# Finding the biaxial strain in the (001) plane that gives Mg2Cd2Te2SeS (Pmm2) the wanted mean nearest-neighbour distance

To find out at which biaxial strain in the (001) plane the mean nearest-neighbour distance of Mg2Cd2Te2SeS (Pmm2) equals 2.611 Å within 0.001 Å, a series of r2SCAN runs was made in VASP. The available runs cover -1, -0.5, 0, +0.5 and +1 %, and nothing in between or beyond.

We start at -0.5 %, which gives 2.608 Å. The value so far is too low. Since stretching a crystal usually moves its atoms apart, the next setting to try is 0 %, which gives 2.611 Å. This lands within the tolerance around the target of 2.611 Å, so no further runs are needed.